# A search among films with (110) faces that contain nitrogen for a target surface energy

Among 11 films with (110) faces that contain nitrogen, one with a surface energy of 1.43 J/m² within 0.07 J/m² is sought. Candidates are calculated one after the other with PBE using CP2K 2026.2.

For each candidate, the mean nearest-neighbour distance has been determined in previous calculations, as summarised in the table below.

```
candidate	crystal structure	film	mean nearest-neighbour distance (Å)
BN(110)	zinc blende	7.7 Å	1.518
WMoN(110)	I4_1md	6.0 Å	2.003
HfTiCN(110)	P4/mmm	4.5 Å	2.136
YScInN3(110)	I4mm	4.7 Å	2.227
HfN(110)	rock salt	8.0 Å	2.175
TiN(110)	rock salt	7.5 Å	2.031
InN(110)	rock salt	8.2 Å	2.296
V2N(110)	I4_1/amd	5.6 Å	1.906
HfTiN2(110)	P4/mmm	4.3 Å	2.132
LuTiN2(110)	P4/mmm	4.5 Å	2.112
Ti2N(110)	I4_1/amd	4.4 Å	1.973
```

In selecting candidates, use is made of the observation, based on earlier results for films with (110) faces that contain nitrogen, that a larger mean nearest-neighbour distance is mostly associated with a lower surface energy.

The calculation for HfTiCN(110), taken first, gives 1.59 J/m². This value is too high, so a crystal with a larger mean nearest-neighbour distance is considered next: HfN(110), whose mean nearest-neighbour distance is 2.175 Å. It gives 2.80 J/m². This departs from the rule of thumb: the result for HfN(110) lies further from the target, so factors other than the mean nearest-neighbour distance must also play a part. Since the result exceeds the target, the next candidate is chosen with a larger mean nearest-neighbour distance. This is InN(110), with a mean nearest-neighbour distance of 2.296 Å, and its calculation yields 1.41 J/m². The result matches the target of 1.43 J/m² within the tolerance, so this crystal is identified as the one sought.